How the biaxial strain in the (100) plane can be chosen to give Ga3InN4 (Cm) a set mean nearest-neighbour distance

We now ask at which biaxial strain in the (100) plane the mean nearest-neighbour distance of Ga3InN4 (Cm) reaches 1.956 Å, to within 0.002 Å, and we answer this with calculations using PBEsol in ABINIT. We should keep in mind that runs are possible only at -3, -1.5, 0, +1.5 and +3 %.

Our first run is made at -3 % and returns 1.942 Å.

So far the result is too low. Physics tells us that stretching a crystal usually moves its atoms apart, and following that hint we move to 0 %, where the value comes out at 1.968 Å.

The straight line through the two most recent runs crosses the target at about -1.4 %. Taking the closest available setting, -1.5 %, we find 1.955 Å.

Since this is within the tolerance of the target, the search ends at this point.